### Si2CN4 (Aea2): setting band gap by thickness of a film with (100) faces

Goal: find the thickness of a film with (100) faces at which the band gap of Si2CN4 (Aea2) reaches 3.575 eV, within 0.007 eV. Calculations with PBEsol in VASP 6.6.1. Only 5.5, 8.3, 11 and 13.8 Å are open for calculation.

At 13.8 Å the result is 3.717 eV. Starting at an end of the range gave a value that was too high. That leaves settings on one side only. The next run uses 11 Å and gives 3.708 eV. The step went the right way but too little. At 5.5 Å the result is 3.574 eV. This is within tolerance of the target, so the search ends.